## Progress on adjusting biaxial strain in the (111) plane to bring the volume per atom of LaAlO3 (cubic perovskite) to a target value

We want to find the biaxial strain in the (111) plane at which the volume per atom of LaAlO3 (cubic perovskite) comes to 11.08 Å³, to within 0.03 Å³, using PBEsol calculations in the unnamed code. The available settings are -2, -1, 0, +1 and +2 %, and any answer must come from this list.

The search begins at +1 %, with a result of 10.89 Å³. Our current value was too low. Physics helps here: stretching a crystal usually gives it more volume. That fixes the side of the next setting, +2 %, and the run there gave 11.06 Å³. This result is inside the tolerance, so the search is complete.